# Finding the strain along [010] under uniaxial stress that gives SiGe6Pb (Amm2) a target transverse strain

The target here is a transverse strain of 0.36 % for SiGe6Pb (Amm2), accepted within 0.04 %. Runs at different values of the strain along [010] under uniaxial stress are calculated with PET-OMat-S in UPET 0.3.1 until one meets it. No run can be made at settings other than -1.6, -0.8, +0.8 and +1.6 %.

The starting point is +0.8 %, and the result there is −0.19 %.

Because a crystal that is stretched in one direction usually shrinks across it, and the value so far is too low, the workflow moves to −0.8 %. This run gives 0.18 %.

From the last two runs, a linear estimate puts the target at about −1.58 %. The run is made at −1.6 %, the nearest available setting, and gives 0.37 %.

That is close enough to the target of 0.36 %, and the search stops after three runs.

The table below lists every run described above, in the order in which it was made.

| strain (%) | transverse strain (%) |
|---|---|
| 0.8 | −0.19 |
| −0.8 | 0.18 |
| −1.6 | 0.37 |